Finding the biaxial strain in the (0001) plane that sets the density of Si2Ge7Sn (R3m)

Worked exercise: using PBE in VASP, determine the biaxial strain in the (0001) plane for which the density of Si2Ge7Sn (R3m) equals 4.68 g/cm³ to within 0.01 g/cm³. The settings at which a run can be made are -2, -1, 0, +1 and +2 %, and none besides.

The opening run is made at -2 %, and it returns 4.82 g/cm³.
It is known that stretching a crystal usually lowers its density. With the present result too high, that points us towards 0 %, and the calculation there gives 4.68 g/cm³.
This is within the tolerance, so the search stops here.